This section asks one question. What strain along [010] under uniaxial stress gives TaW3Mo2 (Cm) a density of 15.888 g/cm³, within 0.008 g/cm³? Runs with r2SCAN in VASP settle it. Only the settings -3, -2, -1 and 0 % are available for runs.

A first run at −2 % gives 15.945 g/cm³.

The current result is too high. Because stretching a crystal usually lowers its density, the search turned to −1 %, which gave 15.889 g/cm³. This matches the target within the tolerance, so the search ends after two runs.